# Finding the biaxial strain in the (0001) plane at which Cd3TeSe2 (P3m1) reaches a chosen minimum direct gap

This part asks at which biaxial strain in the (0001) plane the minimum direct gap of Cd3TeSe2 (P3m1) comes to 0.657 eV, with a tolerance of 0.007 eV. To answer this, calculations were run with GLLB-SC in GPAW. Before these calculations, the crystal structures were relaxed with r2SCAN, which is another method. It should be kept in mind that runs are possible only at 0, +1, +2 and +3 %.

At +1 %, the first calculation gives 0.707 eV. This is higher than the target. To see which direction helps, a second run is made at +2 %, with a result of 0.755 eV. Drawing a straight line through the last two results puts the target at about 0.0 %. The closest available setting is 0 %, and there the value is 0.657 eV. This result is close enough to the target of 0.657 eV, and the search stops after three runs.

Below, the runs are shown together in one table, in the same order as they were carried out.

| strain (%) | minimum direct gap (eV) |
|---|---|
| 1 | 0.707 |
| 2 | 0.755 |
| 0 | 0.657 |